Biaxial strain in the (0001) plane as a handle on the density of Ta2NbMoP4 (P3m1)

We look for the biaxial strain in the (0001) plane that gives Ta2NbMoP4 (P3m1) a density of 8.991 g/cm³, within 0.020 g/cm³, using WC calculations in SIESTA 5.4.2. Runs can only be set up at the following settings: 0, +1.5, +3 and +4.5 %.

The search begins at 0 %, which gives 9.165 g/cm³. So far the result is too high, and it is known that stretching a crystal usually lowers its density. The search therefore continues with +1.5 % and obtains 8.998 g/cm³. This result lies within the tolerance, and the search ends here.